The question addressed here is which of 8 crystals that contain molybdenum has a density of states near the Fermi level of 0.42 states/eV per atom, within 0.01 states/eV per atom. The density of states near the Fermi level is calculated with PBEsol in VASP 6.6.1, one candidate at a time. All values refer to crystal structures that had been relaxed with PBE+D3(BJ) in an earlier step.

The known mean atomic masses of the candidates are listed in the table below.

```
candidate  structure  mean atomic mass (u)
ReMoTe2S2       P3m1                   100
MoSnSe2S2         Pm                    73
VMoSe2S2       P-6m2                    61
TiMoS4            Pm                    45
ReMoTe2S2      P-6m2                   100
PtMoS4         P-6m2                    70
ReMoS4         P-6m2                    68
MoN           I4/mmm                    55
```

The choice is guided by earlier results for crystals that contain molybdenum, in which those with a higher mean atomic mass mostly have a lower density of states near the Fermi level.

The first crystal calculated is VMoSe2S2, with the result 0.45 states/eV per atom. Since the value is too high, a candidate with a higher mean atomic mass follows, namely ReMoS4 with 68 u. The calculation gives 0.55 states/eV per atom. Contrary to expectation from the rule of thumb, the result for ReMoS4 moved away from the target. The mean atomic mass is thus only a partial guide, and the search goes on. With the value too high, ReMoTe2S2 (P3m1) is chosen next for its higher mean atomic mass of 100 u. Its result is 0.42 states/eV per atom. This identifies the crystal sought, after three runs.